Search over biaxial strain in the (001) plane for a target in-plane stress in GdZn2AgPt2 (Imm2)

The task is to find the biaxial strain in the (001) plane at which the in-plane stress of GdZn2AgPt2 (Imm2) reaches 2.74 GPa, within 0.40 GPa, using PBE calculations in VASP. Runs are possible at -2.4, -1.2, +1.2 and +2.4 % only, so the answer has to be one of these settings.

Starting at +2.4 %, the calculation gives 3.86 GPa. With the value too high, the choice of the next setting follows from the fact that more stretching needs more tensile stress. It is +1.2 %, with a result of 2.05 GPa. The search ends without a match. Settings +1.2 % and +2.4 % are neighbours and their results bracket 2.74 GPa, yet both fall outside the tolerance. Of the two, +1.2 % comes closest at 2.05 GPa. Linear interpolation puts the target at about +1.7 %.